Calculations with PBE in Quantum ESPRESSO 7.5 were used to determine the thickness of a film with (110) faces at which LiInO (P4/mmm) attains a work function of 3.83 eV, within 0.02 eV. Within this study, runs can be made at 4.3, 6.4, 8.6 and 10.7 Å and at no other setting.

A first calculation at 4.3 Å results in 3.74 eV. 6.4 Å was tried next, because the first run, made at the end of the range of settings, gave a value that was too low and left candidates on one side only. It gave 3.82 eV. The result agrees with the target of 3.83 eV within the tolerance, so the search stopped here.